# A crystal with the wanted bulk modulus among crystals that contain gallium

Goal: among 15 crystals that contain gallium, find one with a bulk modulus of 192.2 GPa (tolerance 8.0 GPa). Each candidate is calculated separately in UPET at the PET-OMAD-S level.

Listed here: volume per atom for every candidate, taken from earlier calculations.

```
candidate      structure  volume per atom (Å³)
GaBN2               P3m1                 8.585
Al2Ga4As3P2N          C2                19.389
Y6GaInN8            C2/m                13.431
Al2Ga2P3N           Amm2                17.629
Al3Ga3Sb2As3P         Cm                24.114
Mg2GaIn3O8          R-3m                12.245
Al2Ga5Bi3As4         R3m                26.379
Sc4GaN5             C2/m                10.813
GaB2N3              Imm2                 7.403
AlGa2AsP2           Imm2                21.028
GaBi            wurtzite                31.635
Al2GaInSe6            R3                21.753
Ga4SbAs3           P-43m                24.112
Ga5As2P2N            R3m                19.259
Al2Ga4Sb3P3         P3m1                24.293
```

For crystals that contain gallium, earlier results link a larger volume per atom with a lower bulk modulus in most cases. Candidates are picked with this in mind. For Al2Ga4As3P2N, taken first, the bulk modulus is 82.0 GPa. To bring the value up, GaBN2 is chosen (volume per atom 8.585 Å³, smaller). Result: 241.1 GPa. A straight line through the last two results puts the target at a volume per atom of about 11.906 Å³. Nearest among those left is Mg2GaIn3O8 (12.245 Å³), which gives 144.1 GPa. Linear estimate: target at a volume per atom near 10.430 Å³. Of the remaining candidates, Sc4GaN5 at 10.813 Å³ comes closest. Result: 197.8 GPa. This is the crystal that was looked for, so the search stops here.